The question was what biaxial strain in the (0001) plane brings the volume per atom of NaCoO2 (R-3m) to 9.273 Å³, give or take 0.030 Å³. I searched for the answer with AM05+U in VASP 6.6.1. Runs are possible only at -2, -1, 0, +1 and +2 %.

My first run, at −1 %, gave 9.142 Å³.

The value so far was too low. Since stretching a crystal usually gives it more volume, I knew which side to go to, and the next run at 0 % gave 9.272 Å³.

This meets the target of 9.273 Å³ within the tolerance, and I ended the search after two runs.